Objective: one of 11 crystals of space group Pmma with a formation energy of -0.514 eV/atom, to within 0.020 eV/atom. Method: LDA in Quantum ESPRESSO, one candidate per run.

For each candidate, the volume per atom is available from earlier calculations and is given in the table below.

```
candidate,volume per atom (Å³)
ZrHfV2W2,16.5
TiTaSi4,14.0
ZrTaNb2W2,17.8
HfTi3Si4,14.4
HfTaSi4,15.0
ZrTiPb2,21.4
ZrHfNb2W2,18.2
ZrHfTa2W2,18.3
HfTa3Si4,15.4
SiSn,26.0
MgCd,19.6
```

For crystals of space group Pmma, a higher formation energy is mostly found together with a larger volume per atom, according to earlier results. Candidates are chosen accordingly. The search starts with SiSn: 0.145 eV/atom. The next candidate, HfTa3Si4, has a smaller volume per atom of 15.4 Å³, chosen because the last result was too high. Its result is -0.349 eV/atom. This is above the target, so the next candidate has a smaller volume per atom: TiTaSi4, with a volume per atom of 14.0 Å³. It gives -0.514 eV/atom. With this result, the crystal matching the target of -0.514 eV/atom is found.